**Search over biaxial strain in the (001) plane for a specified in-plane stress of LaCeCo2Si2 (P4mm)**

We require the biaxial strain in the (001) plane that brings the in-plane stress of LaCeCo2Si2 (P4mm) to 0.733 GPa (tolerance 0.100 GPa). Runs were made with VASP 6.6.1 at the PBEsol level. For this study, calculations are possible at -1, -0.5, +0.5 and +1 % and at no other setting.

The initial run was made at -0.5 % and gave -0.653 GPa. Because more stretching needs more tensile stress, a value that is too low points towards +1 %. That setting is run next and yields 1.337 GPa. On a linear estimate the target lies at roughly +0.54 %, so the next run was at +0.5 %. It gives 0.676 GPa. The value falls within tolerance, which concludes the search after three runs.